The task was to find, by calculation with r2SCAN in VASP, the biaxial strain in the (0001) plane at which Al2Ga6AsP7 (P3m1) has a density of 3.71 g/cm³ within 0.01 g/cm³. Keep in mind that we can run it at 0, +0.75, +1.5 and +2.25 %, and at no other setting.

The first run, at 0 %, gave 3.85 g/cm³. The value so far is too high. Since stretching a crystal usually lowers its density, the next setting belongs on the side that corrects this, so I tried +1.5 %, which gives 3.76 g/cm³. Going by a straight line through the last two points, the target should be reached near +2.33 %. The nearest available setting, +2.25 %, gave 3.71 g/cm³. This result is close enough to 3.71 g/cm³, so no further runs are needed. The search took three runs in total.